This search covers 14 crystals of space group P-3m1 that contain palladium. The target transverse speed of sound is 2.45 km/s, with a tolerance of 0.05 km/s. One candidate at a time is calculated with PET-OMat-S, using UPET 0.3.1.

Earlier calculations give the volume per atom of each candidate. The table lists them.

| candidate | volume per atom (Å³) |
|---|---|
| Co3Pd2 | 12.817 |
| TiPdTe4 | 27.022 |
| PdPtTe4 | 25.753 |
| ZrPdTe4 | 28.549 |
| Ag2Au3Pd4Sn3 | 18.105 |
| CoPdSn2 | 18.878 |
| NiPd5Te6 | 21.444 |
| HgPd2Se3 | 21.983 |
| In2Pd9Sn | 16.460 |
| InPdSn2 | 24.908 |
| PdRu4 | 14.059 |
| HfPdTe4 | 28.978 |
| Au5Pd3Sn8 | 22.554 |
| NiPdSn2 | 19.070 |

We use a rule from earlier results for crystals of space group P-3m1 that contain palladium. In these crystals, the transverse speed of sound mostly falls as the volume per atom rises. So a larger volume per atom points to a lower transverse speed of sound. The search begins with Au5Pd3Sn8, which gives 1.25 km/s. The value lies below the target. So the next candidate should have a smaller volume per atom. We take Co3Pd2, whose volume per atom is 12.817 Å³. The result is 2.48 km/s. This value is close enough to 2.45 km/s. The search is complete after two runs.